### Screening crystals that contain lead by mean nearest-neighbour distance

Task: which of 15 crystals that contain lead has a mean nearest-neighbour distance of 2.3157 Å, within 0.0300 Å? We calculate the mean nearest-neighbour distance with rVV10 in the unnamed code, one candidate at a time.

Each candidate has a known mean atomic mass. You find it in the following table.

```json
[
  {"candidate": "CoHgPb2O4", "structure": "P4/mmm", "mean atomic mass (u)": 92.2},
  {"candidate": "Pb4TeSeSO", "structure": "Pm", "mean atomic mass (u)": 135.4},
  {"candidate": "Sn2Pb2Te3Se3", "structure": "Cm", "mean atomic mass (u)": 127.2},
  {"candidate": "PbSe", "structure": "Cmcm", "mean atomic mass (u)": 143.1},
  {"candidate": "SnPbF4", "structure": "P4/nmm", "mean atomic mass (u)": 67.0},
  {"candidate": "Mn2Pb2Te5", "structure": "P-3m1", "mean atomic mass (u)": 129.1},
  {"candidate": "Ge3PbSe4", "structure": "Pm", "mean atomic mass (u)": 92.6},
  {"candidate": "PbTe", "structure": "rock salt", "mean atomic mass (u)": 167.4},
  {"candidate": "Ge4Sn2Pb2SeS7", "structure": "Cm", "mean atomic mass (u)": 77.9},
  {"candidate": "Pb2SeS", "structure": "Amm2", "mean atomic mass (u)": 131.4},
  {"candidate": "Pt3PbSe4S4", "structure": "P2/m", "mean atomic mass (u)": 103.0},
  {"candidate": "CdPbS2", "structure": "P-6m2", "mean atomic mass (u)": 95.9},
  {"candidate": "PbSe", "structure": "P4/nmm", "mean atomic mass (u)": 143.1},
  {"candidate": "Zr2AlRh4Pb", "structure": "R-3m", "mean atomic mass (u)": 103.5},
  {"candidate": "Pb2Te5SeC", "structure": "P3m1", "mean atomic mass (u)": 127.0}
]
```

Among crystals that contain lead, the mean nearest-neighbour distance is mostly larger where the mean atomic mass is higher. This is known from earlier results. We choose candidates with it in mind. The search begins with Pt3PbSe4S4, which gives 2.5393 Å. The value is above the target. So the next crystal should have a lower mean atomic mass. Ge4Sn2Pb2SeS7 has 77.9 u, and it gives 2.5473 Å. For Ge4Sn2Pb2SeS7, the value went the wrong way. The rule of thumb does not hold here. The mean atomic mass is not the only factor. The search goes on. To bring the value down, the search moved to a lower mean atomic mass: SnPbF4, with 67.0 u, gave 2.3131 Å. This matches the target of 2.3157 Å. The search ends here.